**The density of TiAl2Ag (P4/mmm) and the pressure needed to hit the target**

I wanted to find the pressure at which TiAl2Ag (P4/mmm) has a density of 5.633 g/cm³ (tolerance 0.010 g/cm³), so I ran VASP with PBE at several settings. The settings available to me are 0, 1.5, 3, 4.5 and 6 GPa, and nothing in between.

I started at 0 GPa and got 5.354 g/cm³. The value so far was too low. Since pressure raises the density, I knew which side to go to, and the next run at 1.5 GPa gave 5.426 g/cm³. A straight line through the last two runs reaches the target at about 5.8 GPa. The nearest setting I could use was 6 GPa, and it gave 5.626 g/cm³. That falls within the tolerance, so I did not need further runs. It took three runs in all.